The aim is to find the biaxial strain in the (001) plane that gives TiTa2NbC4 (P2/m) a density of 10.44 g/cm³, to within 0.02 g/cm³. We run calculations with PBEsol in VASP to find it. The runs are limited to -0.75, 0, +0.75 and +1.5 %.

At 0 %, the first run gives 10.65 g/cm³.

It is known that stretching a crystal usually lowers its density. The current value is too high, so the next setting was +0.75 %. This run gave 10.54 g/cm³.

The last two runs give a linear estimate of about +1.43 %. The nearest available setting is +1.5 %. It gives 10.44 g/cm³.

This result is within the tolerance. The search took three runs in total.